## Finding the strain along [001] under uniaxial stress that gives SiGeO4 (P2_1/c) a chosen band gap

My aim was to find the strain along [001] under uniaxial stress for which the band gap of SiGeO4 (P2_1/c) comes to 2.590 eV with an accuracy of 0.006 eV. I did this with PBE in FLEUR. Only -1, 0, +1 and +2 % could be used as settings in my runs.

I began with a run at 0 %, which gave 2.665 eV. The first result was too high. To see which direction would bring it down, I also calculated at +1 % and got 2.625 eV. A linear estimate from the last two runs put the target at about +1.9 %. I could not use that value exactly, so I ran +2 % instead and obtained 2.590 eV. That is close enough to the target of 2.590 eV, and the search ended after three runs.